This search looks for the strain along [1-100] under uniaxial stress at which AlN (wurtzite) reaches a band gap of 4.089 eV, within 0.007 eV. I ran the calculations with PBEsol in VASP. Only the settings -0.5, 0, +0.5 and +1 % are open to me for calculations.

Starting point: 0 %, result 4.112 eV. With the value too high and only one run done, I chose +1 % as a probe. It gave 4.038 eV. A straight line through the last two runs reaches the target at about +0.31 %. The nearest available setting is +0.5 %, which gave 4.076 eV. I found no setting that gives 4.089 eV within the tolerance. The settings 0 % and +0.5 % are adjacent, and their results lie on either side of the target without reaching it. Of the two, +0.5 % comes closest with 4.076 eV. Interpolating linearly, the target would be reached at about +0.32 %.

The following table gives each run I performed, in the order in which it was done.

| strain (%) | band gap (eV) |
|---|---|
| 0 | 4.112 |
| 1 | 4.038 |
| 0.5 | 4.076 |